### A crystal with the wanted maximum zone-centre phonon frequency without LO shift among crystals of space group P2_1/c

Goal: among 8 crystals of space group P2_1/c, find one with a maximum zone-centre phonon frequency without LO shift of 369.26 cm⁻¹ (tolerance 20.00 cm⁻¹). Each candidate is calculated separately in VASP 6.6.1 at the PBEsol level.

Known volume per atom values for the candidates, from earlier calculations:

```
candidate  volume per atom (Å³)
Zn3N2O8                    9.85
HfS2                      19.38
ZrS2                      19.87
Ca2ZrSnS6                 21.65
FeAsS                     13.88
ZrO2                      11.65
HfSe2                     22.28
HfO2                      11.28
```

Guide for the choice: in earlier results for crystals of space group P2_1/c, a larger volume per atom mostly comes with a lower maximum zone-centre phonon frequency without LO shift.

1. Starting with ZrO2, the maximum zone-centre phonon frequency without LO shift comes out at 738.05 cm⁻¹.
2. Since the value is too high, a crystal with a larger volume per atom is chosen next. This is HfS2, with 19.38 Å³, and it gives 403.66 cm⁻¹.
3. A straight line through the last two results puts the target at a volume per atom of about 20.18 Å³. Nearest among those left is ZrS2 (19.87 Å³), which gives 395.22 cm⁻¹.
4. The result is above target. Next comes Ca2ZrSnS6, whose volume per atom is larger at 21.65 Å³, and it gives 364.14 cm⁻¹.

It meets the target of 369.26 cm⁻¹. This is the crystal sought.